The question is which of 10 crystals that contain scandium has a band gap of 1.02 eV. A tolerance of 0.07 eV is allowed. Each candidate is calculated one at a time with LDA in VASP. All structures had been relaxed with PBE before this step.

The table below lists the known mean atomic mass of each candidate.

| candidate | structure | mean atomic mass (u) |
|---|---|---|
| ScTaGe4 | F222 | 86.07 |
| ScTaPb2S6 | C2/m | 83.27 |
| Sc2ZnPbO6 | P-6m2 | 45.85 |
| Sc2ZrGeO7 | Cmc2_1 | 33.25 |
| NaScAg2As2 | P-62m | 72.26 |
| ScGaInN3 | Imm2 | 45.25 |
| YScAlN3 | C2/m | 33.81 |
| ScTlS2 | P6_3/mmc | 78.36 |
| Sr4ScNbO8 | C2/m | 44.02 |
| ScAlP2 | P3m1 | 33.47 |

The choice rests on earlier results for crystals that contain scandium. There, a higher mean atomic mass mostly comes with a smaller band gap.

The first calculation is for ScTaPb2S6. It yields 0.59 eV. Too low. The next candidate needs a lower mean atomic mass. We take NaScAg2As2, at 72.26 u. The result is 0.00 eV. This result of NaScAg2As2 runs against the guide. So the mean atomic mass is not the only thing that counts. We go on with the search. Since the result is too low, Sr4ScNbO8 is taken next, with its lower mean atomic mass of 44.02 u. It gives 2.25 eV. The result lies above the target. So we move to a higher mean atomic mass. Sc2ZnPbO6, with 45.85 u, gives 0.00 eV. The result lies below the target. So we move to a lower mean atomic mass. ScGaInN3, with 45.25 u, gives 1.04 eV. This matches the target of 1.02 eV. The crystal sought is found after five runs.